Target: a work function of 3.87 eV, within 0.04 eV. Candidates: 11 films with (11-20) faces. Method: PBE in Quantum ESPRESSO, one candidate per run.

Known values of mean nearest-neighbour distance from earlier calculations:

| candidate | crystal structure | film | mean nearest-neighbour distance (Å) |
|---|---|---|---|
| TaC(11-20) | P6_3/mmc | 3.7 Å | 2.0428 |
| Hf3N2(11-20) | R-3m | 6.4 Å | 2.1429 |
| Nb3VC2N2(11-20) | P-6m2 | 5.4 Å | 2.0473 |
| TiMoC(11-20) | P3m1 | 4.5 Å | 2.0398 |
| TiMoN2(11-20) | P-6m2 | 5.7 Å | 2.0470 |
| Ti3NbAl2C2(11-20) | P3m1 | 4.6 Å | 2.2232 |
| Al4AuPd(11-20) | R-3m | 8.5 Å | 2.5411 |
| WMo2(11-20) | P-3m1 | 11.2 Å | 2.6780 |
| Ti2PBr(11-20) | P-6m2 | 10.0 Å | 2.4684 |
| ZnCd(11-20) | WC type | 10.2 Å | 2.7885 |
| GePb3C2(11-20) | P3m1 | 6.0 Å | 2.1304 |

In earlier results for films with (11-20) faces, a larger work function mostly comes with a larger mean nearest-neighbour distance. Candidates are chosen with this in mind. For Al4AuPd(11-20), the first candidate, the work function is 4.43 eV. Too high, so a crystal with a smaller mean nearest-neighbour distance is tried: Hf3N2(11-20), at 2.1429 Å, which gives 3.28 eV. Since this is too low, a crystal with a larger mean nearest-neighbour distance is taken next: Ti2PBr(11-20), with a mean nearest-neighbour distance of 2.4684 Å, which gives 3.86 eV. This is the crystal sought. In total, three runs were made.